Which of 12 crystals of space group I-42d has an effective electron mass of 0.145 mₑ, within 0.020 mₑ? We calculate the effective electron mass one candidate at a time with HSE06 in VASP.

The table lists the band gap for every candidate, taken from previous calculations.

```
candidate,band gap (eV)
ZnSiP2,2.03
NaGaSe2,2.85
SiO2,7.59
NaInSe2,2.43
AlAuTe2,1.14
ZnSiSb2,1.18
MgGeN2,4.05
AlCuTe2,2.20
GeS2,3.82
CuAsN2,1.61
NaAlSe2,3.72
CdGeAs2,0.48
```

Earlier results for crystals of space group I-42d show that a larger band gap mostly goes with a larger effective electron mass, which guides the choice of candidates.

Starting with NaInSe2, we obtain an effective electron mass of 0.238 mₑ. Since the value lies above the target, we choose CuAsN2, a crystal with a smaller band gap (1.61 eV). It returns 0.239 mₑ. The rule of thumb fails for CuAsN2, whose result moved away from the target. The band gap alone does not decide the outcome. To lower the result, the search moves to a smaller band gap with CdGeAs2 (0.48 eV), which gives 0.035 mₑ. A straight line through the last two results puts the target at a band gap of about 1.09 eV. Of the remaining candidates, AlAuTe2 comes nearest (1.14 eV) and gives 0.088 mₑ. To raise the result, the search moves to a larger band gap with ZnSiSb2 (1.18 eV), which gives 0.164 mₑ. This crystal meets the target of 0.145 mₑ within the tolerance, so the search stops here.